### Solving for pressure: the lattice parameter a of AlAs (zinc blende)

For AlAs (zinc blende), we search for the pressure at which the lattice parameter a equals 5.5256 Å within 0.0080 Å. All runs use GFN1-xTB in tblite. The set of possible settings consists of 0, 2, 4 and 8 GPa and nothing in between.

The first run, at 0 GPa, gives 5.5780 Å.

The current result is too high. We use the fact that pressure usually shortens the lattice parameters and choose 4 GPa as the next setting. This run gives 5.4837 Å.

The last two runs, joined by a straight line, reach the target near 2.2 GPa. The run at 2 GPa, the nearest setting, returns 5.5279 Å.

We accept this result, since it falls within the tolerance around the target 5.5256 Å. The search ends after three runs.